### A worked search through crystals of three elements for a given maximum zone-centre phonon frequency without LO shift

The question is which of 8 crystals of three elements has a maximum zone-centre phonon frequency without LO shift of 674.42 cm⁻¹, within 20.00 cm⁻¹. It is answered by calculating the maximum zone-centre phonon frequency without LO shift of the candidates one by one, with PET-OMat-S in UPET.

For each candidate, the volume per atom has been calculated before. The values are as follows.

```
candidate  structure  volume per atom (Å³)
Pb2TeSe        P-4m2                 44.88
Ag2PdSn         Pmmn                 18.20
In2NiSn      Heusler                 21.97
Li6CoPb2       P-62m                 18.75
NiAg5Sn2        Pmm2                 18.31
Al5As3P2       I-4m2                 22.43
MgGa2C2        P-6m2                 13.87
Zr3TaC4         R-3m                 12.53
```

Among crystals of three elements, a larger volume per atom has mostly been found together with a lower maximum zone-centre phonon frequency without LO shift in earlier results. The search is guided by this rule.

The search is started with In2NiSn. Its maximum zone-centre phonon frequency without LO shift comes out as 108.02 cm⁻¹.

A smaller volume per atom should bring the value up, so Zr3TaC4 is chosen, with 12.53 Å³. Its result is 673.41 cm⁻¹.

A value of 673.41 cm⁻¹ is found for Zr3TaC4, which is close enough to 674.42 cm⁻¹. The search ends here, after two runs.